Tuning the film height of MnBiSbTe4 (single layer) by means of the biaxial strain in its plane

The aim here is to find the biaxial strain in its plane at which MnBiSbTe4 (single layer) has a film height of 10.461 Å, within 0.020 Å, using PET-OMat-S calculations in UPET 0.3.1. Runs are possible at 0, +1.2, +2.4 and +3.6 % and at no other setting.

The search begins with a run at 0 %. The result is 10.724 Å.
The first run used a setting at the end of the available range, and its result was too high. Only settings on one side therefore remain, and the next to try is +2.4 %, which gives 10.474 Å.
This lies within the tolerance, so the search ends.